Determination of the strain along [001] under uniaxial stress at which NbFePb2O6 (P4/mmm) attains a specified transverse strain

Calculations with SevenNet-0 in SevenNet 0.13.0 are carried out at several values of the strain along [001] under uniaxial stress until the transverse strain of NbFePb2O6 (P4/mmm) lies within 0.05 % of −0.24 %. The settings open to calculation are restricted to -2, -1, +1 and +2 %.

Starting at −1 %, one obtains 0.26 %. The value so far is too high. Since a crystal that is stretched in one direction usually shrinks across it, the next setting is +1 %, which gives −0.25 %. The result meets the target within the tolerance, and the search stops here, after two runs.